**A screen of crystals that contain tin for a chosen band gap**

The aim is to find, among 10 crystals that contain tin, a crystal with a band gap of 4.462 eV, accepted within 0.100 eV. Each candidate is calculated separately with PBE0, using VASP. The calculations start from structures that were relaxed earlier with r2SCAN.

The following table gives the mean atomic mass of every candidate, which is known in advance.

| candidate | structure | mean atomic mass (u) |
|---|---|---|
| Ti4PdPt3Sn4 | P-43m | 113 |
| ZnSnP2 | I-42d | 62 |
| SnSiO4 | Pmmm | 35 |
| Li2MgSnSe3S | Pc | 53 |
| Ti4PdPt3SiSn3 | R3m | 106 |
| Ca6SiSnO2 | P4/mmm | 42 |
| Sr2ZrSnO6 | I4/m | 48 |
| HfSnSe2S2 | C2 | 87 |
| GeSnO4 | P312 | 43 |
| Si2GeSnO8 | Immm | 31 |

Among crystals that contain tin, a higher mean atomic mass has mostly gone with a smaller band gap in earlier results. This trend guides the choice of candidates.

Starting with Ti4PdPt3SiSn3, the calculated band gap is 1.798 eV. Because the value is too low, the search turns to ZnSnP2, which has a lower mean atomic mass (62 u). The calculation gives 2.443 eV. The last result falls short of the target, so Si2GeSnO8 is calculated next, with a lower mean atomic mass of 31 u. It gives 5.304 eV. From the last two points, a straight line predicts a mean atomic mass of roughly 40 u. The nearest remaining crystal is Ca6SiSnO2, with 42 u. It yields 1.002 eV. By a straight line through the two latest results, the target lies near a mean atomic mass of 33 u. So next is SnSiO4, at 35 u: 4.415 eV. With this result inside the tolerance, the crystal is identified, and the workflow stops after five runs.